Finding the biaxial strain in the (001) plane that gives CdO (rock salt) the strain normal to the plane we want

At what biaxial strain in the (001) plane does the strain normal to the plane of CdO (rock salt) reach 1.01 %, to within 0.20 %? In this example we answer that question with rev-vdW-DF2 calculations in VASP. Only the following settings are available for the runs: -2, -1, +1 and +2 %.

The first run, at +1 %, gives −1.00 %. With the value currently too low, we can use the fact that a crystal that is stretched in a plane usually gets thinner across it. This points us to −2 %, which gives 2.15 %. A straight line through the last two runs reaches the target at about −0.9 %. The nearest setting available is −1 %, which gives 1.08 %. This lies within the tolerance, so the search is finished after three runs.